**Setting the volume per atom of ZrSi2O6 (C222) by adjusting the pressure**

For ZrSi2O6 (C222), I determine with PBEsol calculations in GPAW 26.7.0 the pressure at which the volume per atom comes to 17.244 Å³ within 0.050 Å³. The settings available to me were 0, 1.5, 3, 4.5 and 6 GPa, and I have no results in between.

My first run, at 6 GPa, gives 16.240 Å³. At this point my result was too low. It is known that pressure lowers the volume per atom, so the next setting I chose was 4.5 GPa, and it yielded 16.492 Å³.

Following a straight line through the last two runs, the target should lie near 0.0 GPa. The nearest available setting, 0 GPa, gives 17.246 Å³. This is close enough to 17.244 Å³ to meet the tolerance, and I stopped there.